Which of 13 crystals that contain magnesium has a band gap of 1.154 eV, within 0.200 eV? Candidates are calculated one after another with TPSS in VASP.

Each candidate is listed below together with its known mean atomic mass.

| candidate | structure | mean atomic mass (u) |
|---|---|---|
| MgSe | zinc blende | 51.64 |
| Mg2Si | antifluorite | 25.56 |
| Mg2Sn | antifluorite | 55.77 |
| MgSiAs2 | I-42d | 50.56 |
| MgHfO3 | R3c | 50.16 |
| Mg4GePb | P4/mmm | 62.84 |
| Mg2TiO4 | spinel | 22.92 |
| Mg3CdSe2S2 | Cm | 50.92 |
| MgPt | P2_13 | 109.69 |
| Mg2PBr | P-6m2 | 39.87 |
| MgPb2Se2S | P3m1 | 104.78 |
| MgO | P6_3mc | 20.15 |
| Mg2GeO4 | spinel | 26.46 |

In choosing among the candidates, use is made of the observation that, for crystals that contain magnesium, a higher mean atomic mass mostly goes with a smaller band gap.

A band gap of 0.401 eV is obtained for MgPb2Se2S, the first candidate.

Since the value is too low, Mg2Sn is calculated next for its lower mean atomic mass of 55.77 u. The result is 0.000 eV.

The value for Mg2Sn departs from the target despite the rule of thumb, indicating that the mean atomic mass is not decisive by itself. The search proceeds. Since the value is too low, Mg2PBr is calculated next for its lower mean atomic mass of 39.87 u. The result is 0.999 eV.

With three runs made in total, this crystal is identified as the one sought.